Finding the biaxial strain in the (010) plane that gives Cu4Ag3Pt (Pmm2) a chosen density

For Cu4Ag3Pt (Pmm2), I searched for the biaxial strain in the (010) plane that gives a density of 11.138 g/cm³ within 0.007 g/cm³, using calculations with EAM in LAMMPS 22 Jul 2025. Only -0.75, 0, +0.75 and +1.5 % could be used as settings in my runs.

At 0 %, where I began, the value came out as 11.188 g/cm³. The value so far was too high. Since stretching a crystal usually lowers its density, I moved to +1.5 %, which gave 11.101 g/cm³. The straight line through the two most recent points meets the target at about +0.86 %, so I chose +0.75 % as the nearest possible setting. This gave 11.142 g/cm³. Because this result is within the tolerance of the target, I did not need any further runs.